This search looks among 12 crystals of space group Cm that contain arsenic for one whose band gap is 0.35 eV within 0.05 eV, calculating candidates one by one with PBEsol in GPAW. For each candidate, the mean atomic mass is already available, as shown in the following table.

```
candidate    mean atomic mass (u)
Ta3Nb3As2P4                 91.28
AlGaInAs3                   72.72
Ga5Sb4As                    91.06
BaSrAs2O6                   47.08
Al4As3P                     45.46
Al2B2SbAs3                  52.76
HfNbAs4                     95.18
Al3In3As4P2                 65.59
TaAsP                       95.62
Ta4Nb2AsPC4                 88.63
Al3In2As2P3                 55.34
Al5InAs6                    58.27
```

Among crystals of space group Cm that contain arsenic, a higher mean atomic mass has mostly gone with a smaller band gap in earlier results, which helped direct the search.

Starting with HfNbAs4, the calculated band gap is 0.00 eV.

To raise the result, we choose a crystal with a lower mean atomic mass, Ta4Nb2AsPC4 at 88.63 u, which gives 0.00 eV.

The value falls short of the target, so the next candidate has a lower mean atomic mass. This is AlGaInAs3, with 72.72 u, and it gives 0.54 eV.

Taken together, the results so far and the rule that guided the search place the wanted crystal at a mean atomic mass between 72.72 u and 88.63 u, yet none of the candidates still untried falls in that interval. The closest result came from AlGaInAs3, at 0.54 eV, and the search ends here after three runs.